The task is to find, among 10 films that contain nitrogen, one with a minimum direct gap of 1.99 eV, give or take 0.08 eV. Candidates are calculated one by one with PBE in VASP 6.6.1. Previous calculations supply the mean nearest-neighbour distance of all the candidates, gathered in the table below.

| candidate | crystal structure | film | mean nearest-neighbour distance (Å) |
|---|---|---|---|
| GaAlN2(11-20) | P3m1 | 4.8 Å | 1.8523 |
| Sc5InN6(100) | C2/m | 20.5 Å | 2.2331 |
| Sc2AlN3(001) | Immm | 9.2 Å | 2.0615 |
| ScGaN2(11-20) | P3m1 | 10.2 Å | 1.9655 |
| ScInN2(010) | Pmmn | 6.9 Å | 2.2582 |
| AlIn2N3(100) | – | 10 Å, In at the surface | 1.9804 |
| Al2BN3(100) | Cmc2_1 | 4.5 Å | 1.6896 |
| BN(110) | zinc blende | 6.4 Å | 1.5127 |
| ZrSiN2O(010) | Cc | 5.7 Å | 1.7146 |
| YSc2AlN4(110) | – | 10 Å, Al at the surface | 2.1326 |

Earlier results for films that contain nitrogen show that those with a larger mean nearest-neighbour distance mostly have a smaller minimum direct gap, which helps to guide the choice.

We start with YSc2AlN4(110), which gives 0.46 eV. The last result is too low. Going to a smaller mean nearest-neighbour distance means Al2BN3(100), with 1.6896 Å, and its result is 1.73 eV. A straight line through the last two points suggests a mean nearest-neighbour distance near 1.5989 Å. Of those left, BN(110) (1.5127 Å) comes closest, and yields 2.56 eV. So the search stops short. Taken together with the rule that has guided it, the results so far place the wanted mean nearest-neighbour distance between 1.5127 Å and 1.6896 Å, and not one of the candidates left to try lies there. Of everything calculated, Al2BN3(100) came nearest, with 1.73 eV.